The aim was to find which of 10 crystals of space group Pm-3m had a density of 6.1 g/cm³, within 0.4 g/cm³. The density was calculated for one candidate at a time with PBE in the unnamed code. Each candidate's mean atomic mass, known beforehand, is given in the table below.

```
candidate  mean atomic mass (u)
BeB12                        11
Zn3SnO                       66
KSi4I3                       67
Ag2I3                       119
TiTa3N4                      81
BaIn3P3                      82
Mg3ZrN                       36
Mo2C3                        46
Ti2Pt3                      136
Os4C                        155
```

The choice was guided by earlier results for crystals of space group Pm-3m, in which a higher mean atomic mass mostly went with a higher density.

1. First, Zn3SnO was calculated: 6.6 g/cm³.
2. This was too high, so a crystal with a lower mean atomic mass came next: Mo2C3, whose mean atomic mass was 46 u. It gave 6.0 g/cm³.

This was the crystal that was sought, and the search stopped after two runs.